We seek, among 8 crystals of space group P6mm, a crystal whose elastic constant C33 equals 105 GPa to within 9 GPa, calculating the elastic constant C33 of each candidate in turn with UPET using PET-OMat-S. For each of the candidates, the formation energy has already been calculated in earlier work, and these values are collected in the table below.

| candidate | formation energy (eV/atom) |
|---|---|
| VCo6Si3Ge3 | −0.323 |
| TiCo6Si3Ge3 | −0.410 |
| YTa3Mn3Ge6 | −0.282 |
| ZrCo6SiGe5 | −0.361 |
| HfCo6SiGe5 | −0.334 |
| Sr2Zn5Ag5 | −0.224 |
| YHf3Mn3Ge6 | −0.297 |
| YV3Mn3Ge6 | −0.396 |

Since earlier results for crystals of space group P6mm show that those with a higher formation energy mostly have a lower elastic constant C33, the formation energy of each candidate offered a guide to where its elastic constant C33 would lie.

The first candidate is TiCo6Si3Ge3, whose elastic constant C33 comes out as 438 GPa. Because the last value is too high, Sr2Zn5Ag5 is chosen next for its higher formation energy of −0.224 eV/atom, yielding 105 GPa. This crystal is therefore the one that was sought, and the search ended there.